## Which of the crystals that contain aluminium has the wanted density

I wanted one of 9 crystals that contain aluminium with a density of 9.041 g/cm³, within 0.100 g/cm³. The candidates were calculated one by one with r2SCAN-L in VASP 6.6.1.

Here are the candidates with their known mean atomic mass:

| candidate | mean atomic mass (u) |
|---|---|
| Al3NiPtRu (P4mm) | 72.63 |
| Al4PN3 (P3m1) | 22.62 |
| AlGaInN3 (I4mm) | 42.26 |
| Al3Cu2 (P-3m1) | 41.61 |
| AlAg2BSe4 (I-4) | 71.18 |
| CsAlC2O6 (R-3) | 27.99 |
| AlP (zinc blende) | 28.98 |
| Al2InAs3 (P3m1) | 65.59 |
| AlWS4 (Cmmm) | 56.51 |

For crystals that contain aluminium, earlier results suggest that those with a higher mean atomic mass mostly have a higher density too. That helps narrow down which candidate to try. The first calculation is for AlP. It gives 2.371 g/cm³. Too low. Moving to a higher mean atomic mass, the next candidate is Al3NiPtRu (72.63 u), which gives 9.103 g/cm³. This one meets the target of 9.041 g/cm³, so the search ends here after two runs.